The task is to find which of 11 crystals of space group P-4m2 has an elastic constant C44 of 52.2 GPa, to within 4.0 GPa. The elastic constant C44 is calculated for one candidate at a time with r2SCAN in VASP.

Earlier calculations give the following values of mean nearest-neighbour distance for the candidates.

```
candidate    mean nearest-neighbour distance (Å)
AlBAs2                                      2.22
Si7Sn                                       2.39
GeSnPb2                                     2.81
In3AuP2Te2                                  2.64
Si3Pb                                       2.46
CdHgS2                                      2.55
B2SbAs                                      2.15
GaBAs2                                      2.22
InBAs2                                      2.28
SiC3                                        1.69
Al3CuAs2Se2                                 2.43
```

In crystals of space group P-4m2, earlier calculations show the elastic constant C44 tending to be lower when the mean nearest-neighbour distance is larger. Candidates are chosen with this in mind.

The first candidate is GeSnPb2, with an elastic constant C44 of 23.6 GPa. The value falls short of the target. We therefore moved to In3AuP2Te2, whose mean nearest-neighbour distance is smaller at 2.64 Å, and obtained 29.0 GPa. This is below the target, so a crystal with a smaller mean nearest-neighbour distance was chosen next: CdHgS2, whose mean nearest-neighbour distance is 2.55 Å. It gives 23.6 GPa. CdHgS2 departs from the rule of thumb, its result lying further from the target, so the mean nearest-neighbour distance alone is an imperfect guide. Next comes Si3Pb, chosen for its smaller mean nearest-neighbour distance of 2.46 Å because the last result was too low, and it yields 54.2 GPa. That identifies the crystal sought. The search is complete after four runs.